**A target density among crystals that contain niobium**

We search 13 crystals that contain niobium for a density of 6.1 g/cm³, within 0.1 g/cm³. Candidates are calculated one by one with PBE+D3(BJ) in the unnamed code.

The candidates and their known mean atomic mass are as follows.

| candidate | structure | mean atomic mass (u) |
|---|---|---|
| NbSn2SeS5 | P3m1 | 63.3 |
| Nb2SeS3 | P3m1 | 60.2 |
| TiNbS4 | P-6m2 | 44.8 |
| Nb2Mo2TeSe7 | P3m1 | 88.2 |
| NbPtSe3S | P3m1 | 92.8 |
| TaNbWSe2S4 | Cm | 82.7 |
| Ba2ScNbO6 | Fm-3m | 50.9 |
| NbMo3S8 | Imm2 | 53.1 |
| NbInSe2S2 | Pm | 71.6 |
| NbSnSe2S2 | Cm | 72.3 |
| Nb2Se3S | P-6m2 | 75.8 |
| Ta2Nb2Te3S5 | Cm | 90.9 |
| NbCl5 | P2_1/c | 45.0 |

Earlier results for crystals that contain niobium link the two properties: a higher mean atomic mass usually means a higher density. We use this to choose.

The first calculation, for NbPtSe3S, gives a density of 7.5 g/cm³.

This lies above the target. We move to a lower mean atomic mass and pick NbSnSe2S2 (72.3 u). It gives 5.2 g/cm³.

Assuming a straight line through the last two results, the target lies at a mean atomic mass of about 80.3 u. We pick TaNbWSe2S4, whose mean atomic mass of 82.7 u is closest, and get 7.2 g/cm³.

A straight line through the last two results puts the target at a mean atomic mass of about 77.0 u. The closest remaining candidate is Nb2Se3S, at 75.8 u. It gives 6.1 g/cm³.

That matches the target of 6.1 g/cm³. The search ends here.